This search concerned the biaxial strain in the (100) plane needed for Sr2ZnN2 (I4/mmm) to reach a band gap of 2.25 eV, within 0.01 eV. The band gap was calculated with GLLB-SC, using GPAW. The structures used here had previously been relaxed with PBEsol. Runs were possible at -2, -1, 0, +1 and +2 % and at no intermediate or further settings.

A first run was made at -1 % and gave 2.36 eV. The value lay above the target, but one run did not indicate the direction of change. A second run at 0 % gave 2.35 eV. Since the last step had not gone far enough, the search continued in the same direction to +2 %, which gave 2.15 eV. A straight line through the last two runs reached the target at about +1.0 %. The nearest available setting was +1 %, which gave 2.25 eV. This was within the tolerance, and the search ended there.

All runs described above are listed below in the order in which they were carried out.

```
strain (%)  band gap (eV)
-1                   2.36
0                    2.35
2                    2.15
1                    2.25
```